The question now is which of 11 crystals that contain strontium has a bulk modulus of 52.71 GPa, to within 2.00 GPa. I calculate the bulk modulus with PET-OMAD-S in UPET 0.3.1, one candidate at a time. The table below lists the mean nearest-neighbour distance of every candidate, taken from earlier calculations.

| candidate | mean nearest-neighbour distance (Å) |
|---|---|
| SrZnCuGe2 (I-4m2) | 2.66 |
| SrMg2As2 (P-3m1) | 2.77 |
| Sr3CaO4 (Pm-3m) | 2.52 |
| BaSrMo2O8 (I-4) | 1.92 |
| SrTiGa2Pt2 (Imm2) | 2.64 |
| SrCd2Si2 (I4/mmm) | 2.70 |
| Sr3PbS4 (Pm-3m) | 2.98 |
| SrPd (Cmcm) | 2.94 |
| K2Ba3SrCa2 (R3m) | 4.12 |
| SrCa3Te4 (Pm-3m) | 3.19 |
| SrSi2 (P6/mmm) | 2.68 |

Earlier results tell me that, for crystals that contain strontium, the bulk modulus mostly goes down when the mean nearest-neighbour distance goes up. This guides which candidate I try next. I start with Sr3CaO4, whose bulk modulus comes out at 93.89 GPa. The result is too high. The next candidate should have a larger mean nearest-neighbour distance, so I take Sr3PbS4, with 2.98 Å, and obtain 52.03 GPa. That is within the tolerance, so this is the crystal I was looking for.